The target is a band gap of 0.84 eV ± 0.01 eV for InAgO2 (R-3m). The pressure is varied and each setting is evaluated with SCAN in VASP. Calculations are available only at the following settings: 0, 4, 8 and 16 GPa.

The first run, at 0 GPa, gives 0.66 eV. An extreme setting was tried first. Its result was too low, which leaves only the settings on one side of it. Of these, 4 GPa is run next and gives 0.71 eV. A linear fit to the two most recent results places the target near 14.4 GPa. At 16 GPa, the nearest setting available, the result is 0.84 eV. The target of 0.84 eV is thus reached within tolerance after three runs.

For reference, the full set of runs is tabulated below in order of execution.

| pressure (GPa) | band gap (eV) |
|---|---|
| 0 | 0.66 |
| 4 | 0.71 |
| 16 | 0.84 |